Candidates are drawn from 15 crystals that contain barium, and for each in turn the density of states near the Fermi level is calculated with rSCAN in VASP. The aim is a value of 0.18 states/eV per atom, within 0.02 states/eV per atom. The geometries were taken from an earlier relaxation with PBE.

The known mean atomic masses of the candidates are as follows.

| candidate | structure | mean atomic mass (u) |
|---|---|---|
| BaCuSbF | P4/nmm | 85 |
| Ba2NbFeO6 | Amm2 | 52 |
| BaAl2SnO6 | P4/mmm | 41 |
| Ba2ZrVO6 | P4/mmm | 51 |
| Ba2N | R-3m | 96 |
| Ba2LaIrO6 | R-3 | 70 |
| Ba2TiRuO6 | P4/mmm | 52 |
| BaSrAl7Ge | P4mm | 49 |
| BaSi2 | P6/mmm | 64 |
| BaSi2 | CdI2 type | 64 |
| Ba2TaFeO6 | P4/mmm | 61 |
| Ba2VSnO6 | P4/mmm | 54 |
| BaZrTe3 | P6_3/mmc | 122 |
| Ba2TiVO6 | P4/mmm | 47 |
| Ba2HfVO6 | P4/mmm | 60 |

The choice is guided by earlier results for crystals that contain barium, in which a higher mean atomic mass is mostly accompanied by a higher density of states near the Fermi level. BaCuSbF is taken first. Its density of states near the Fermi level is 0.35 states/eV per atom. With the result above the target, Ba2HfVO6 follows, having a mean atomic mass of 60 u, which is lower. Its result is 0.21 states/eV per atom. Linear estimation from the last two results points to a mean atomic mass near 55 u. Ba2VSnO6, whose mean atomic mass is 54 u, is the closest left, and it gives 0.18 states/eV per atom. The result falls within the tolerance of the target, so this is the crystal being sought.